This search asks which of 16 crystals that contain indium reaches a maximum zone-centre phonon frequency without LO shift of 191 cm⁻¹, with a tolerance of 10 cm⁻¹. The calculations use PBE+D3 in CP2K 2026.2 and treat the candidates one by one. Before we start, it helps to look at what earlier calculations tell us. The following table gives the volume per atom for each candidate.

| candidate | volume per atom (Å³) |
|---|---|
| GaInSe2 (P-6m2) | 27.66 |
| Cs2LiInBr6 (Fm-3m) | 33.84 |
| In2TeSe (R3m) | 33.30 |
| AlGaIn2Sb4 (P-4m2) | 32.74 |
| AlIn3As3P (P3m1) | 26.86 |
| Cs2InCuBr6 (Fm-3m) | 32.43 |
| GaInSb2 (P3m1) | 32.85 |
| GaInSe2 (P6_3mc) | 27.64 |
| AlGaInSb3 (Cm) | 31.70 |
| LiIn2AgTe4 (I-4) | 33.13 |
| GaInP2 (P3m1) | 23.30 |
| Ga2InSbN2 (P3m1) | 17.47 |
| Cs2InAgBr6 (Fm-3m) | 34.71 |
| In2SeS (P-3m1) | 28.52 |
| GaInS2 (P6_3mc) | 24.17 |
| Cs2InAuBr6 (Fm-3m) | 34.47 |

A helpful pattern comes from earlier results for crystals that contain indium: when the volume per atom is larger, the maximum zone-centre phonon frequency without LO shift is mostly lower. We use this to decide where to look.

1. Our first choice is GaInS2. Its maximum zone-centre phonon frequency without LO shift turns out to be 318 cm⁻¹.
2. The result is too high. Following our rule, we turn to In2SeS, which has a larger volume per atom of 28.52 Å³, and obtain 271 cm⁻¹.
3. Since the result is too high, the next candidate should have a larger volume per atom. AlGaInSb3, at 31.70 Å³, gives 305 cm⁻¹.
4. With AlGaInSb3, the value went the wrong way, so the volume per atom cannot be the only thing that counts. The search goes on. To bring the value down toward the target, we pick a crystal with a larger volume per atom, namely Cs2InAgBr6 with 34.71 Å³. It yields 163 cm⁻¹.
5. From a linear estimate based on the last two results, the target lies at a volume per atom of about 34.12 Å³. Among those left, Cs2LiInBr6 is nearest (33.84 Å³) and gives 189 cm⁻¹.

With this result we have found the crystal we were after, and no further calculations are needed. In total, the search for 191 cm⁻¹ took five runs.